The search concerns LiNiP2O7 (C2): which biaxial strain in the (100) plane gives an in-plane stress of -3.74 GPa, within 0.40 GPa? It is carried out with PBEsol in the unnamed plane-wave code. Only the settings -1.6, -0.8, +0.8 and +1.6 % can be used for runs.

The search begins at -0.8 %, which gives -1.84 GPa.

So far the result is too high. It is known that more stretching needs more tensile stress. The next setting was therefore -1.6 %, which gave -3.71 GPa. With this, the target of -3.74 GPa is matched within the tolerance. The search ends here.